### The biaxial strain in the (0001) plane that gives C (P6_3/mmc) a chosen volume per atom

The task is to find the biaxial strain in the (0001) plane that brings the volume per atom of C (P6_3/mmc) to 8.44 Å³, within 0.02 Å³. Each run uses rev-vdW-DF2 in Quantum ESPRESSO 7.5. Runs are possible at -2.4, -1.6, -0.8 and 0 % only.

A first run at -0.8 % returns 8.58 Å³. So far the result is too high, and stretching a crystal usually gives it more volume. The next run therefore uses -2.4 % and yields 8.28 Å³.

The last two runs, joined by a straight line, point to about -1.55 %. The search takes -1.6 %, the nearest available, and obtains 8.43 Å³. This meets the target of 8.44 Å³ within the tolerance, so no further run follows.